Search over strain along [110] under uniaxial stress for a set volume per atom in Ge (diamond)

This brief seeks the strain along [110] under uniaxial stress that brings the volume per atom of Ge (diamond) to 22.659 Å³ within 0.020 Å³, using PET-OMAD-S in UPET. The available settings are limited to -3.6, -2.4, -1.2 and 0 %.

A first run at 0 % yields 22.804 Å³. -1.2 % is chosen next because the value is too high and stretching a crystal usually gives it more volume. It gives 22.654 Å³. That is close enough to 22.659 Å³, and the search finishes here. Between the runs, exactly 22.659 Å³ corresponds to about -1.16 % by interpolation.